## Screening films with (110) faces that contain nickel for their maximum atomic spin moment

Among 14 films with (110) faces that contain nickel, which one has a maximum atomic spin moment of 3.475 μB to within 0.100 μB? We calculate the maximum atomic spin moment with PBEsol in Quantum ESPRESSO, taking one candidate at a time.

The following table gives the density of states near the Fermi level for each candidate. All values come from earlier calculations.

| candidate | crystal structure | film | DOS within 0.2 eV of the Fermi level (states/eV per atom) |
|---|---|---|---|
| Fe3Co2Ni(110) | P4/mmm | 4.0 Å | 0.67 |
| Fe3NiB2(110) | Fmm2 | 7.2 Å | 0.65 |
| FeCo2NiB2(110) | Fmm2 | 3.6 Å | 0.97 |
| FeCoNi2B2(110) | Fmm2 | 3.6 Å | 0.81 |
| Al5Fe2Ni7(110) | – | 14 Å, Fe at the surface | 0.64 |
| FeNiB(110) | Fmmm | 3.6 Å | 0.95 |
| Fe2CoNi(110) | P4/mmm | 6.1 Å | 0.91 |
| CoNiCu(110) | Imm2 | 10.1 Å | 1.09 |
| NiCu(110) | P4/mmm | 5.3 Å | 1.17 |
| Ni3Pd(110) | Pmmm | 6.2 Å | 1.79 |
| CoNiPdPt(110) | P4mm | 3.8 Å | 1.57 |
| MnNi(110) | CsCl type | 12.2 Å | 0.62 |
| MnAlNi2(110) | Heusler | 8.1 Å | 0.64 |
| NiMoSi(110) | half-Heusler | 5.9 Å | 0.83 |

Earlier results for films with (110) faces that contain nickel show that those with a higher density of states near the Fermi level mostly have a smaller maximum atomic spin moment. We use this to guide the choice among the candidates.

For Al5Fe2Ni7(110), the first candidate, the calculation yields 3.020 μB. Too low. Following the rule of thumb, we move to a lower density of states near the Fermi level and calculate MnNi(110) (0.62 states/eV per atom), which gives 3.522 μB. This value lies within the tolerance of the target, so this crystal is the one we were looking for.